## Finding the biaxial strain in the (0001) plane that gives Mo6SbS8 (R-3) a target density

At which biaxial strain in the (0001) plane does the density of Mo6SbS8 (R-3) reach 5.60 g/cm³, within 0.02 g/cm³? I answer this with r2SCAN calculations in the unnamed code. The available settings are 0, +1.5, +3 and +4.5 %, and I have no runs between them.

At 0 %, the first result is 5.72 g/cm³.

The last result was too high. Since stretching a crystal usually lowers its density, the target lies toward +1.5 %, and that run gave 5.59 g/cm³. That is close enough to the target of 5.60 g/cm³, and the search ends here.